This search looks for the biaxial strain in the (0001) plane that gives Ga2O3 (R-3c) a density of 6.237 g/cm³, within 0.020 g/cm³. Each run is a calculation with PET-OMat-S in UPET. Runs were possible at a fixed set of values, namely -2, -1, 0, +1 and +2 %.

We start at 0 %. The result is 6.164 g/cm³.

The result is too low. Basic physics says that stretching a crystal usually lowers its density. This makes -2 % the sensible next setting. It returns 6.319 g/cm³.

Drawing a straight line through the last two results points to about -0.9 %. The closest setting we can use is -1 %. It gives 6.243 g/cm³.

The value falls within the tolerance. With three runs, the search is complete.